**Screening single layers for a chosen effective electron mass**

This part of the report searches 10 single layers for one with an effective electron mass of 0.11 mₑ, within 0.02 mₑ, and the effective electron mass of each candidate is calculated in turn with PBEsol in the unnamed plane-wave code. For each of the candidates, the minimum direct gap had already been calculated previously, and the values are listed below.

```
candidate   minimum direct gap (eV)
Sn3ICl5                       2.214
Bi2Se3                        1.180
Sn2PNCl2                      0.622
Sn2AsPCl2                     1.524
ScBiSb2Se6                    1.367
LiNbCl6                       2.215
CaHBr                         4.076
Zr4BrN4Cl3                    1.780
Sn2SbPCl2                     0.789
Sc5SbSe9                      1.167
```

Among single layers, previous results suggest that when the minimum direct gap is larger, the effective electron mass is mostly larger too, so this relation was used to select candidates.

1. The first candidate is Bi2Se3, whose effective electron mass comes out as 0.14 mₑ.
2. As this is too high, a crystal with a smaller minimum direct gap was needed, so Sn2SbPCl2 (minimum direct gap of 0.789 eV) came next and gave 0.12 mₑ.

As this falls within the allowed deviation from 0.11 mₑ, this crystal is the one that was sought, and the search stopped here.